The question is which of 14 crystals that contain cadmium reaches a formation energy of −0.5361 eV/atom to within 0.0400 eV/atom. Candidates are calculated one after another with r2SCAN in VASP.

The candidates and their mean nearest-neighbour distance, as obtained in earlier calculations, are set out below.

```
candidate	structure	mean nearest-neighbour distance (Å)
CdHgSeS	Pmm2	2.5884
CdSbS2Br	C2/m	2.6045
LiGa2Cd	P2/m	2.7532
Zn3Cd2SeS4	Cm	2.3875
Zn7CdO8	P3m1	1.9838
ZnCdSn6Te8	I4/mmm	3.0465
Cd3P2	Pn-3m	2.6847
ZnCd2Te3	Pm	2.7263
Li2CdPb	P-6m2	2.6943
CdCu2GeTe4	I-4	2.6080
Cd3Ag2Sn	C2/m	2.9885
Cd2HgTeSeS	C2	2.6456
ZnCd3Se4	Pm	2.5570
ZnCdSn2Sb4	I-4	2.7233
```

Earlier work on crystals that contain cadmium shows that a larger mean nearest-neighbour distance is mostly found together with a higher formation energy, and this is used to direct the search. First to be calculated is Cd3P2, with 0.0701 eV/atom. Too high. Moving to a smaller mean nearest-neighbour distance, the search takes Zn3Cd2SeS4, whose mean nearest-neighbour distance is 2.3875 Å, and obtains −0.8730 eV/atom. Linear estimate from the last two results: a mean nearest-neighbour distance of about 2.4937 Å. The closest candidate left is ZnCd3Se4, at 2.5570 Å, which gives −0.7616 eV/atom. The result falls short of the target. The next candidate therefore has a larger mean nearest-neighbour distance: Cd2HgTeSeS (2.6456 Å), which gives −0.5245 eV/atom. The result matches the target of −0.5361 eV/atom, so this crystal is the one looked for, found after four runs.